# Selection among crystals of space group P-3m1 of a crystal with a prescribed maximum zone-centre phonon frequency without LO shift

The aim is to identify, among 9 crystals of space group P-3m1, one with a maximum zone-centre phonon frequency without LO shift of 339 cm⁻¹ within 20 cm⁻¹. The candidates are calculated one after the other with r2SCAN+rVV10 in the unnamed code.

The volume per atom of each candidate is known from earlier calculations and is listed in the table below.

```
candidate,volume per atom (Å³)
Nb2SnS6,20.7
Li2SnN2,9.9
PtSnTe4,28.1
Ba2Bi2Te5,38.9
In2Ge2S5,22.0
YAl2N3,10.3
YGa2N3,11.0
YIn2N3,13.2
Pt2SnS6,20.1
```

Earlier results for crystals of space group P-3m1 show that those with a larger volume per atom mostly have a lower maximum zone-centre phonon frequency without LO shift. This is used to guide the choice of candidates.

The first candidate is YGa2N3, for which a maximum zone-centre phonon frequency without LO shift of 641 cm⁻¹ is obtained.

Since the value exceeds the target, a candidate with a larger volume per atom is chosen, namely PtSnTe4 (28.1 Å³). The calculation yields 178 cm⁻¹.

A straight line through the last two points meets the target at a volume per atom of about 22.2 Å³. The candidate nearest to this among those left is In2Ge2S5 (22.0 Å³), which gives 327 cm⁻¹.

This crystal is therefore the one that was sought, and the search ends.